**Which pressure brings the volume per atom of CuAu (P4/mmm) to its target value**

For CuAu (P4/mmm) we set out to find the pressure at which its volume per atom reaches 12.99 Å³, within 0.06 Å³, by calculation with PBEsol in the unnamed code. Our runs are restricted to 0, 5, 10 and 20 GPa, which means any answer must come from among these points.

A first run at 5 GPa yielded 13.83 Å³.

Since pressure lowers the volume per atom, and the value found so far was too high, the search shifted to 10 GPa, where the result was 13.51 Å³.

A linear estimate from the latest two points places the target at roughly 18.1 GPa, and the run at the nearest setting, 20 GPa, returned 12.97 Å³.

This lies within the tolerance, so the search ended here after three runs.